The goal is a band gap of 0.68 eV, within 0.10 eV. The candidates are 11 crystals that contain tantalum. We compute them one by one using SCAN in GPAW. Before these calculations, the crystal structures had been relaxed. The method for that was PBEsol.

Each candidate comes with a known mean atomic mass. The table shows these values.

```
candidate          mean atomic mass (u)
NaLiTa2O6 (R3)                     48.8
Ta2Si3Ge (Amm2)                    86.5
RbLiTa2O6 (Pmm2)                   55.0
TaB2 (P6/mmm)                      67.5
TaInC2 (P6_3mc)                    79.9
TaAs (rock salt)                  127.9
YTaO4 (P-4m2)                      55.6
TaInO4 (Cmcm)                      60.0
Cs2TaNbO6 (Fm-3m)                  63.6
ZrTa2Ga9 (C2/m)                    90.1
YTaO4 (Cmmm)                       55.6
```

Earlier results give us a hint for crystals that contain tantalum. Those with a higher mean atomic mass mostly have a smaller band gap. We let this guide the choice. First up is YTaO4 (Cmmm), which gives 3.16 eV. Too high. We move to ZrTa2Ga9, whose mean atomic mass is higher at 90.1 u. That gives 0.00 eV. The last two results define a straight line. That line reaches the target near a mean atomic mass of 82.7 u. So we take TaInC2, at 79.9 u, and get 0.75 eV. This is close enough to 0.68 eV. So this crystal is the one we wanted.